Among 10 crystals of space group Pmmm that contain nickel, we look for one with a minimum optical phonon frequency of 90 cm⁻¹, to within 2 cm⁻¹. Candidates are calculated one after another with SevenNet-l3i5 in SevenNet 0.13.0.

Before the search, the volume per atom of each candidate is known from previous calculations, as listed below.

| candidate | volume per atom (Å³) |
|---|---|
| FeCoNiPt | 12.261 |
| Co3Ni7PdPt | 11.764 |
| Cd3Ni3Au2 | 16.278 |
| Fe3Ni7PdPt | 11.891 |
| FeCoNi2 | 11.016 |
| MnCoNiPt | 12.677 |
| Ni3Pd3Si2 | 12.773 |
| Al4CoNi2Ir | 12.508 |
| NiPdPt2 | 14.522 |
| TiCoNiIr | 12.786 |

Earlier results hold a useful trend for crystals of space group Pmmm that contain nickel. Their minimum optical phonon frequencies mostly fall as their volumes per atom rise, so a larger volume per atom points to a lower minimum optical phonon frequency, and this guides the choice.

For the first candidate, NiPdPt2, the result is 76 cm⁻¹. The result is too low. With a smaller volume per atom of 12.786 Å³, TiCoNiIr is next and gives 84 cm⁻¹. A straight line through the last two results puts the target at a volume per atom of about 11.484 Å³. Of the remaining candidates, Co3Ni7PdPt comes nearest, at 11.764 Å³, and gives 85 cm⁻¹. Too low, so we move to a smaller volume per atom. For FeCoNi2, with 11.016 Å³, the result is 104 cm⁻¹. The search ends without a match. From the results so far and the rule that guided the search, the wanted crystal should have a volume per atom between 11.016 Å³ and 11.764 Å³. None of the untried candidates falls in that range. The closest result is that of Co3Ni7PdPt, with 85 cm⁻¹.